Calculations with PBE in the unnamed code are used to find the pressure that brings the lattice parameter c of ScInN2 (R-3m) to 15.5726 Å, within 0.0100 Å. Calculations are available only at the following settings: 0, 2, 4, 6 and 8 GPa.

At 0 GPa, the first run yields 15.7490 Å. The value so far is too high. Since pressure usually shortens the lattice parameters, the next run uses 4 GPa, which gives 15.6280 Å. A straight line through the two latest runs gives about 5.8 GPa. Rounded to the nearest setting, 6 GPa, the run yields 15.5714 Å. At 6 GPa, the result of 15.5714 Å meets the target. In all, three runs were made.